**Matching a required density of states near the Fermi level within a set of crystals that contain hafnium**

Calculations with AM05 in Quantum ESPRESSO are used to find, among 12 crystals that contain hafnium, one whose density of states near the Fermi level equals 1.070 states/eV per atom within 0.040 states/eV per atom. One candidate is calculated at a time. The geometries used here were obtained from an earlier relaxation with PBEsol.

The mean atomic mass, known for all candidates, is given in the table below.

| candidate | mean atomic mass (u) |
|---|---|
| Hf2N (rutile) | 123.66 |
| HfN (rock salt) | 96.25 |
| HfNi2 (cubic Laves) | 98.63 |
| Hf2CN (P4/mmm) | 95.75 |
| HfZn2 (cubic Laves) | 103.08 |
| Hf5AlSiC3 (R3m) | 98.36 |
| Hf3Co3SiGe2 (P-62m) | 98.40 |
| HfTiSi2 (Pmn2_1) | 70.63 |
| HfTaNb2N4 (P3m1) | 75.16 |
| HfCd2 (cubic Laves) | 134.44 |
| HfTi2NbN4 (P2/m) | 52.89 |
| HfTiCN (P4/mmm) | 63.09 |

The search draws on a tendency seen in earlier results for crystals that contain hafnium, where those with a higher mean atomic mass mostly also have a higher density of states near the Fermi level.

The first calculation, for HfTi2NbN4, yields 0.408 states/eV per atom. Since the result is below target, Hf2N is chosen for its higher mean atomic mass of 123.66 u. It gives 0.417 states/eV per atom. Too low, so the search moves to a higher mean atomic mass. HfCd2, with 134.44 u, gives 1.223 states/eV per atom. After three runs, the search is complete and has not found the wanted crystal. The interval from 123.66 u to 134.44 u is where its mean atomic mass is expected to lie, judging by the results so far and the search rule, yet no remaining candidate falls inside it. The value closest to the aim of 1.070 states/eV per atom was 1.223 states/eV per atom, obtained for HfCd2.